An electron affinity of 3.495 eV, within 0.060 eV, is the target of this search among 14 films with (100) faces. For each candidate, the electron affinity is obtained from a separate RPBE calculation in SIESTA. Prior to these calculations, all structures were relaxed with PBE. Earlier calculations provide the band gap for each candidate. These values are collected below.

| candidate | crystal structure | film | band gap (eV) |
|---|---|---|---|
| KMgAs(100) | P4/nmm | 9.2 Å | 1.11 |
| Ge5C(100) | Imm2 | 3.8 Å | 0.75 |
| AlGa4P5(100) | I-4m2 | 5.8 Å | 0.55 |
| AlGaS3(100) | C2/m | 7.6 Å | 1.35 |
| LiGeBO4(100) | I-4 | 11.4 Å | 3.47 |
| Al4GaAs5(100) | Imm2 | 8.1 Å | 1.28 |
| ZrO2(100) | Pca2_1 | 13.3 Å | 3.64 |
| Ga2InAs3(100) | I-4m2 | 4.2 Å | 1.36 |
| YTaO4(100) | P2_1 | 10.3 Å | 3.08 |
| Ga2O3(100) | C2/m | 6.1 Å | 2.11 |
| Al5As4P(100) | Imm2 | 8.0 Å | 1.30 |
| Ga3As2N(100) | I-4m2 | 3.8 Å | 0.35 |
| In5AsP4(100) | Imm2 | 8.5 Å | 1.37 |
| SnSiO4(100) | Pmn2_1 | 9.0 Å | 0.21 |

Candidates are selected using a trend found in earlier results for films with (100) faces: those with a larger band gap mostly have a smaller electron affinity.

1. A first calculation is made for In5AsP4(100), yielding 3.601 eV.
2. The last result exceeds the target. A candidate with a larger band gap is therefore calculated: Ga2O3(100) (2.11 eV), which yields 4.779 eV.
3. Contrary to expectation, Ga2O3(100) gives a value further from the target. This indicates that the band gap is not all that counts, and further candidates are considered. A larger band gap is sought in the next candidate because the last result lies above the target. This leads to ZrO2(100), with 3.64 eV, which gives 3.260 eV.
4. A linear estimate from the last two results places the target near a band gap of 3.40 eV. The closest remaining candidate is LiGeBO4(100), at 3.47 eV, which yields 3.511 eV.

With this result inside the tolerance, the crystal is identified as the one sought, after four runs.